# Finding the strain along [1-100] under uniaxial stress at which TiSn3SeS7 (P3m1) reaches a set volume per atom

This search concerns TiSn3SeS7 (P3m1): which strain along [1-100] under uniaxial stress gives a volume per atom of 22.027 Å³, within 0.010 Å³? Each run is a PBE+D3(BJ) calculation in VASP. The settings available for the runs are -2.4, -1.6, -0.8 and 0 %, and no others.

We start at -2.4 % and get 21.765 Å³.
So far the result is too low. We know that stretching a crystal usually gives it more volume, so the next run uses -1.6 %. It gives 21.853 Å³.
The linear estimate from the last two runs puts the target near -0.02 %. We run at 0 %, the closest setting available, and get 22.027 Å³.
This meets the target of 22.027 Å³ within the tolerance. The search is complete.

Here is every run from the steps above, listed in the order we made them.

```
strain (%)  volume per atom (Å³)
-2.4                      21.765
-1.6                      21.853
0                         22.027
```